Adjustment of biaxial strain in the (100) plane to reach a chosen mean nearest-neighbour distance for CaHfO3 (Pnma)

The aim is to find the biaxial strain in the (100) plane that brings the mean nearest-neighbour distance of CaHfO3 (Pnma) to 2.103 Å within 0.001 Å, using LDA calculations performed in VASP 6.6.1. The available runs are restricted to the settings 0, +0.5, +1 and +1.5 %.

The search starts at +1.5 %, where the result is 2.117 Å. As the current value is too high and stretching a crystal usually moves its atoms apart, the search moves to +1 %. The result there is 2.112 Å. A straight line through the last two runs reaches the target at about +0.10 %. The nearest available setting is 0 %, which gives 2.103 Å. This meets the target within the tolerance, and the search is concluded.